**Volume per atom of crystals of four elements: screening for a target value**

Which of 14 crystals of four elements has a volume per atom of 22.3 Å³, within 0.7 Å³? The volume per atom is calculated with PBEsol in GPAW 26.7.0, one candidate at a time. Known mean atomic masses of the candidates:

| candidate | mean atomic mass (u) |
|---|---|
| Sr2ZrSnO6 (Fm-3m) | 48.1 |
| MnNiRhSi (F-43m) | 61.2 |
| Sr2NbAlO6 (I4/m) | 39.1 |
| ZrSn2PbO6 (Fm-3m) | 63.2 |
| Sr2VInS6 (Pmm2) | 53.3 |
| Ca2TiMnO6 (Fm-3m) | 27.9 |
| NaCaLaCl6 (P312) | 46.1 |
| ZrTiSn2O6 (R3m) | 47.3 |
| CdGeCS (Pmm2) | 57.3 |
| Fe3CoNiPd (P4mm) | 65.3 |
| HfSiGe2O8 (C2/m) | 40.0 |
| InBSbAs (Pmm2) | 80.6 |
| Cs2NaBiF6 (P4/mmm) | 61.2 |
| Cs2GeI5Br (I4mm) | 117.0 |

For crystals of four elements, a higher mean atomic mass has mostly been found together with a larger volume per atom in earlier results. The next candidate was selected on this basis.

For MnNiRhSi, taken first, the volume per atom is found to be 12.2 Å³. To raise the value, InBSbAs is calculated (mean atomic mass 80.6 u, higher): 22.4 Å³. This crystal is the one sought, and the search ends here.